## Selecting one of the crystals that contain potassium by its linear thermal expansion coefficient at 300 K

The problem is to find which of 10 crystals that contain potassium has a linear thermal expansion coefficient at 300 K of 40.5 ×10⁻⁶/K, within 1.0 ×10⁻⁶/K. The linear thermal expansion coefficient at 300 K is calculated with PBEsol in VASP, for one candidate at a time. Earlier calculations provide the shear modulus for every candidate. These values are collected below.

| candidate | structure | shear modulus (GPa) |
|---|---|---|
| CsK2La3S6 | C2/m | 22.2 |
| K8Se3S | Pm-3m | 9.0 |
| KSnAs | P6_3mc | 17.0 |
| KNa3O2 | Pn-3m | 14.1 |
| KZnAs | P6_3/mmc | 25.0 |
| RbK3Br4 | Pm-3m | 7.8 |
| KLaS2 | R-3m | 23.9 |
| K4Br3Cl | Pm-3m | 8.6 |
| RbKCl2 | P4/mmm | 9.1 |
| KCdP | P4/nmm | 19.6 |

For crystals that contain potassium, earlier results indicate that the linear thermal expansion coefficient at 300 K is mostly smaller where the shear modulus is higher. The choice of candidate is guided accordingly.

1. For KNa3O2, the first candidate, the linear thermal expansion coefficient at 300 K is found to be 33.0 ×10⁻⁶/K.
2. The result falls short of the target. We therefore turn to RbKCl2, whose shear modulus is lower at 9.1 GPa, and obtain 38.3 ×10⁻⁶/K.
3. This is too low, so a crystal with a lower shear modulus is taken next: RbK3Br4, with a shear modulus of 7.8 GPa. It gives 40.0 ×10⁻⁶/K.

The value is within the tolerance of the target, and this crystal is the one sought.